Which biaxial strain in the (100) plane gives NiPdSiGe (P4mm) a strain normal to the plane of 2.63 %, to within 0.30 %? Runs with PET-OMat-S in UPET 0.3.1 settle the question. You can run the calculation only at -1.6, -0.8, +0.8 and +1.6 %.

The search begins at +0.8 %, which gives −1.30 %. So far the result is too low. We know that a crystal that is stretched in a plane usually gets thinner across it. This tells us which side to search, and the next run uses −1.6 %, which gives 2.63 %. With this result the search is complete.